Using PBE in CP2K, the band gap is calculated for candidates from 11 crystals that contain magnesium in turn until one lies within 0.1 eV of 2.4 eV. All structures had previously been relaxed with PBEsol. The candidates and their known mean atomic mass are as follows.

```
candidate,structure,mean atomic mass (u)
Li2MgMn3O8,R-3m,23.6
MgAu2,cubic Laves,139.4
MgZn3Se4,Pm,67.0
BaMgHfTiO6,F-43m,48.4
LiMg14BiO16,P4/mmm,25.4
Mg4Cd3Se3S4,R3m,57.1
MgZn4O5,P3m1,36.6
SrCaMg2O8,P-1,25.4
MgVPBr,Pmm2,46.5
Mg2AsTe2,P6_3/mmc,75.7
Mg2CdWTe6,Imm2,111.0
```

The candidates are crystals that contain magnesium. For such crystals that contain magnesium, earlier results link a higher mean atomic mass with a smaller band gap in most cases. The choice relies on this link. Starting with Mg2AsTe2, the result is 0.0 eV. To bring the value up, LiMg14BiO16 is calculated next, with a lower mean atomic mass of 25.4 u. It yields 2.4 eV. The value falls inside the tolerance. This is the crystal the search was for.